This section searches 11 crystals of space group Im-3m for a Young's modulus of 158.49 GPa within 10.00 GPa, calculating one candidate after another with PET-OMAD-S in UPET 0.3.1.

Known formation energy of the candidates (earlier calculations):

\begin{tabular}{lr}
\hline
candidate & formation energy (eV/atom) \\
\hline
Zr4Pt7Ge6 & -0.791 \\
Sc4AgRh3 & -0.798 \\
AlRu4Si3 & -0.755 \\
Sc4Ag3Rh & -0.446 \\
Zn7Pt3 & -0.248 \\
TeSe3 & 0.060 \\
Sc3TiRu4 & -0.563 \\
Al3Ru4Si & -0.694 \\
Y4Cu3Ir & -0.394 \\
Mg4Tl3Ag & -0.082 \\
Cd7Pt3 & -0.186 \\
\hline
\end{tabular}

Rule from earlier results, limited to crystals of space group Im-3m: a higher formation energy mostly goes with a lower Young's modulus. This rule guides the choice.

Run 1: Al3Ru4Si, 284.80 GPa.

Since the value lies above the target, Cd7Pt3 is chosen for its higher formation energy of -0.186 eV/atom. It yields 47.14 GPa.

A straight line through the last two results puts the target at a formation energy of about -0.424 eV/atom. Of the crystals left, Sc4Ag3Rh comes nearest, with -0.446 eV/atom, and gives 100.70 GPa.

The value is below the target, which calls for a lower formation energy. Sc3TiRu4, at -0.563 eV/atom, gives 155.48 GPa.

The tolerance is met, and this crystal is the one looked for. The search took four runs.